The task was to identify which of 10 crystals of the ReO3 type has a mean nearest-neighbour distance of 2.26 Å within 0.02 Å. The mean nearest-neighbour distance was computed successively for individual candidates with PET-OMAD-S in UPET. The mean atomic mass of each candidate is already known and is listed below.

| candidate | mean atomic mass (u) |
|---|---|
| MoSe3 | 83.22 |
| WSe3 | 105.19 |
| MoS3 | 48.03 |
| ReO3 | 58.55 |
| LuF3 | 57.99 |
| YF3 | 36.48 |
| MoO3 | 35.99 |
| BiF3 | 66.49 |
| WO3 | 57.96 |
| InF3 | 42.95 |

For crystals of the ReO3 type, earlier results indicate that the mean nearest-neighbour distance is mostly larger where the mean atomic mass is higher. The search made use of this relation.

The search started with LuF3, whose mean nearest-neighbour distance comes out as 2.15 Å.

With the value below the target, the search moved to BiF3, a crystal with a higher mean atomic mass (66.49 u), which gives 2.26 Å.

With the tolerance met, this crystal is identified as the one sought.